# Band gap across crystals that contain platinum: a search for a target value

Which of 8 crystals that contain platinum has a band gap of 1.4 eV, within 0.1 eV? We calculate the band gap candidate by candidate with HSE06@PBE in GPAW 26.7.0. We take the crystal structures as relaxed with PBEsol and do not relax them again.

For each candidate we already know the mean atomic mass, given below:

| candidate | mean atomic mass (u) |
|---|---|
| ZrPtSi (half-Heusler) | 104.80 |
| Rb2Pt3S4 (Fmmm) | 98.27 |
| Ba2PtH6 (Cmce) | 52.87 |
| Rb2PtH6 (Fm-3m) | 41.34 |
| K2PtS2 (Immm) | 67.48 |
| ZnPtF6 (R-3) | 46.81 |
| YPtSb (half-Heusler) | 135.25 |
| PtGeSe (Pca2_1) | 115.56 |

Among crystals that contain platinum, a higher mean atomic mass has mostly gone together with a smaller band gap in earlier results, and the search makes use of this.

We begin with Rb2Pt3S4 and find 2.4 eV. To lower the result, we pick YPtSb, whose mean atomic mass is higher at 135.25 u. The calculation gives 0.7 eV. A straight line through the last two results puts the target at a mean atomic mass of about 120.02 u. Among the remaining candidates PtGeSe comes nearest (115.56 u), and it gives 0.9 eV. This is too low, so we take a crystal with a lower mean atomic mass next: ZrPtSi, whose mean atomic mass is 104.80 u. It gives 1.6 eV. After four runs, we stop the search. Judging from the results and the rule that guides the search, the wanted crystal has a mean atomic mass between 104.80 u and 115.56 u. No remaining candidate has a mean atomic mass in this interval. Of the computed crystals, ZrPtSi comes closest, with 1.6 eV.